Which of 13 crystals that contain tellurium has a density of 7.897 g/cm³, within 0.200 g/cm³? This was determined by calculating the density of one candidate at a time in VASP 6.6.1 with MS2. Values of mean atomic mass are known in advance for all candidates and are shown below.

```
candidate     structure  mean atomic mass (u)
GeSn2Te3          P-3m1                115.47
Ge4TeS3           Pm-3m                 64.29
CdTe           wurtzite                120.00
HgPb5Te3S3         P3m1                142.96
AgBiTe2          P4/mmm                143.01
HgPbTe2          P4/mmm                165.75
HgTe          rock salt                164.09
CdTe        zinc blende                120.00
Hg5Te2Se2S         Imm2                144.82
ScGeSbTe4          Cmme                107.11
Cd4TeSeS2            Cm                 90.04
Hg3Te2Se          I-4m2                155.99
Al5AgTe8          F-43m                 90.26
```

Previous results on crystals that contain tellurium were used as a guide. For these, a higher mean atomic mass has mostly been accompanied by a higher density.

The first candidate is CdTe (wurtzite), for which a density of 5.767 g/cm³ is obtained. To bring the result up, HgTe was tried, having a higher mean atomic mass of 164.09 u. It gives 10.127 g/cm³. The linear estimate based on the last two points gives a mean atomic mass of about 141.54 u. Among the candidates not yet calculated, HgPb5Te3S3 is closest at 142.96 u. It gives 6.379 g/cm³. A linear estimate from the last two results places the target near a mean atomic mass of 151.52 u. The closest remaining candidate is Hg3Te2Se, at 155.99 u, which gives 7.937 g/cm³. This crystal is thus the one that was sought, found after four runs.